Among 14 point defects in crystals that contain niobium, we want one whose defect formation energy comes to 4.5 eV, within 0.2 eV. The calculations use SevenNet-0 in SevenNet, one candidate at a time.

Earlier calculations give us the maximum shift of a host atom of every candidate, listed here:

| candidate | crystal structure | defect | max. shift of a host atom (Å) |
|---|---|---|---|
| TaNbP4 | Cm | Ta-on-Nb antisite, cell of 36 atoms | 0.01 |
| Li16Nb2N8O | R-3 | N interstitial, cell of 28 atoms | 0.63 |
| NbH2 | fluorite | Nb vacancy, cell of 47 atoms | 0.08 |
| Sr2NbRuO6 | I4/m | Sr vacancy, cell of 29 atoms | 0.24 |
| NbN | WC type | N vacancy, cell of 35 atoms | 0.03 |
| Nb2CS | P6_3/mmc | S vacancy, cell of 31 atoms | 0.14 |
| Ta2NbC3 | I4/mmm | C vacancy (next to 1 Nb and 5 Ta), cell of 29 atoms | 0.08 |
| Nb2AsP | Imm2 | P-on-As antisite, +2% biaxial strain in the (001) plane, cell of 36 atoms | 0.09 |
| Nb3MoN4 | Pmm2 | Nb vacancy (site 3 of 3), cell of 31 atoms | 0.08 |
| TaNbC | P2/m | Nb vacancy, cell of 23 atoms | 0.07 |
| MgTaNbO6 | P-42_1m | Mg vacancy, cell of 35 atoms | 0.18 |
| Zr3HfNbN5 | Cm | Zr vacancy (site 3 of 3), cell of 29 atoms | 0.17 |
| NbW3Mo3 | R3m | Nb vacancy, cell of 27 atoms | 0.12 |
| Ta2Nb3N5 | P-6m2 | Nb-on-Ta antisite, cell of 40 atoms | 0.02 |

Earlier results tell us something useful about point defects in crystals that contain niobium: when the maximum shift of a host atom is larger, the defect formation energy is mostly higher as well. This guides which candidate we pick.

Our first candidate, the Ta-on-Nb antisite in TaNbP4, gives 0.1 eV.

The value is below the target. We move to a larger maximum shift of a host atom and pick the Sr vacancy in Sr2NbRuO6, with 0.24 Å, which gives 4.4 eV.

We have found our crystal, so the search is finished.